Search over share of Te replaced by Se for a target volume per atom of HgTe (zinc blende)

Calculations with the unnamed code at the PBEsol level are used to find the share of Te replaced by Se at which HgTe (zinc blende) has a volume per atom of 30.414 Å³ ± 0.300 Å³. No runs are provided outside the set 0, 25, 50, 75 and 100 %.

The first run, at 0 %, gives 34.493 Å³.

25 % is run second. The first run used an extreme setting and gave too high a value, which leaves only settings on one side. The value for 25 % is 33.044 Å³.

The last two runs, joined by a straight line, give an estimate of 70 %. At 75 %, the nearest setting available, the result is 30.228 Å³.

The result matches 30.414 Å³ within the tolerance. The search ends after three runs.